**Exercise: adjusting the biaxial strain in the (110) plane to set the volume per atom of TaVSi2As2 (P4mm)**

We look for the biaxial strain in the (110) plane that brings the volume per atom of TaVSi2As2 (P4mm) to 15.089 Å³, with a tolerance of 0.060 Å³, using PET-OMAD-S calculations in UPET. The runs are restricted to 0, +1.2, +2.4 and +3.6 %, and no other settings can be used.

The first calculation is made at +3.6 % and gives 15.869 Å³. The value so far is too high. Since stretching a crystal usually gives it more volume, the next setting should be +1.2 %, which gives 15.256 Å³.

A linear estimate from the last two runs puts the target at about +0.5 %. The nearest setting we can use is 0 %, giving 14.958 Å³. No available setting meets the target. The results for the neighbouring settings 0 % and +1.2 % bracket 15.089 Å³, yet both lie outside the tolerance. The best we can do is 0 %, which gives 14.958 Å³, and linear interpolation puts the target at roughly +0.5 %.

All of the runs mentioned in this section are set out in the table below, in order of when they were carried out.

| strain (%) | volume per atom (Å³) |
|---|---|
| 3.6 | 15.869 |
| 1.2 | 15.256 |
| 0 | 14.958 |